Search across 11 crystals that contain rubidium. Target minimum direct gap: 1.551 eV ± 0.100 eV. Each candidate is run with PBE+D3(BJ) in Quantum ESPRESSO.

Earlier calculations supply volume per atom for all candidates, listed below.

\begin{tabular}{lr}
\hline
candidate & volume per atom (Å³) \\
\hline
Rb5PH2 (P4/mmm) & 36.601 \\
RbNaI2O8 (R3m) & 29.239 \\
RbO3F (R3m) & 20.178 \\
RbCdBr3 (cubic perovskite) & 33.347 \\
RbClO3 (R3m) & 17.915 \\
RbPbBr3 (cubic perovskite) & 40.870 \\
RbHO (P2\_1/m) & 16.996 \\
RbIO3 (R3m) & 18.685 \\
Rb5PI2 (P4/mmm) & 55.386 \\
RbGeBr3 (cubic perovskite) & 32.806 \\
Rb2S (antifluorite) & 38.134 \\
\hline
\end{tabular}

Earlier results on crystals that contain rubidium show a trend: where volume per atom is larger, minimum direct gap is mostly smaller. Candidates are chosen with this in mind.

Rb2S is run first and gives 2.470 eV.

Result too high. Next candidate RbPbBr3, volume per atom 40.870 Å³, larger than before. Result 1.603 eV.

That matches the target of 1.551 eV, so this crystal is the answer. Search closed after two runs.